### Biaxial strain in the (100) plane needed for a chosen density in Ti2VCN2 (C2/m)

For Ti2VCN2 (C2/m), I need the biaxial strain in the (100) plane that brings the density to 5.659 g/cm³, within 0.006 g/cm³. The runs use PBEsol in VASP 6.6.1. I can only run the calculation at -1.5, -1, -0.5 and 0 %.

The first run, at −1 %, gives 5.698 g/cm³. Current result: too high. Because stretching a crystal usually lowers its density, the next setting is −0.5 %. It gives 5.660 g/cm³. This is close enough to 5.659 g/cm³. The search ends after two runs.